The task: find which of 12 crystals that contain magnesium reaches a band gap of 4.782 eV, within 0.200 eV, calculating one candidate at a time with HSE06@PBE in GPAW. These calculations use structures previously relaxed with PBEsol.

The table lists the known mean atomic mass of every candidate.

```
candidate	mean atomic mass (u)
Mg3SbAs (P2/m)	54
Mg2ZrGeN4 (Cm)	34
MgZnAl4Te8 (F-43m)	87
Mg2Zn3HgO6 (C2)	45
Mg2TaAlO6 (Fm-3m)	35
MgSn3O4 (P2_1/m)	56
Mg8SeS7 (P3m1)	31
MgAl3GaCdO8 (R3m)	30
Mg4ZrSi2SnN8 (P1)	30
CsKMg2F6 (Fm-3m)	33
Mg4Si2GeSnO12 (P1)	27
Mg4Sb2O (I4/mmm)	51
```

The choice is guided by earlier results for crystals that contain magnesium: where the mean atomic mass is higher, values of band gap are mostly lower. The first result, for Mg4ZrSi2SnN8, is 3.856 eV. The value is too low, so Mg4Si2GeSnO12 is tried next for its lower mean atomic mass of 27 u. It gives 4.669 eV. This crystal is the one looked for, found after two runs.